This entry finds the thickness of a film with (010) faces at which the surface energy of NiPt3Si4 (P2_1/m) reaches 1.787 J/m², within 0.004 J/m². Calculations with PBEsol in the unnamed code supply each value. Only the settings 3.5, 5.3, 7.1 and 8.8 Å are available for this search.

Starting at 3.5 Å, the calculation gives 1.462 J/m². The first result, from a setting at the end of the range, lies below the target. The remaining settings all lie on one side, and the search picks 7.1 Å from them. This run returns 1.777 J/m². The last step moved the right way but not far enough, so the next run goes further, to 8.8 Å. It gives 1.788 J/m². This lies within the tolerance, so the search stops here.